Which of 9 crystals of space group C2/c has a band gap of 3.421 eV, within 0.100 eV? Candidates are calculated one by one, using PBE in GPAW 26.7.0. The crystal structures were relaxed beforehand with PBEsol.

The candidates and their known mean atomic masses are listed below.

| candidate | mean atomic mass (u) |
|---|---|
| Cu2PbO2 | 73.3 |
| SrC2S2N2 | 29.1 |
| Si2SnO6 | 30.1 |
| SrTe2C2N2 | 56.4 |
| NaVO3 | 24.4 |
| NaGaGe2O6 | 33.4 |
| NaTaGeO5 | 44.6 |
| Al2O3 | 20.4 |
| InCuW2O8 | 56.2 |

Past results for crystals of space group C2/c suggest that a higher mean atomic mass mostly means a smaller band gap, and this is used to guide the search.

We began with SrC2S2N2, which gives 3.763 eV. Being too high, this points towards a higher mean atomic mass. The candidate Si2SnO6, with a mean atomic mass of 30.1 u, gives 3.325 eV. That matches the target of 3.421 eV, so this is the crystal being looked for.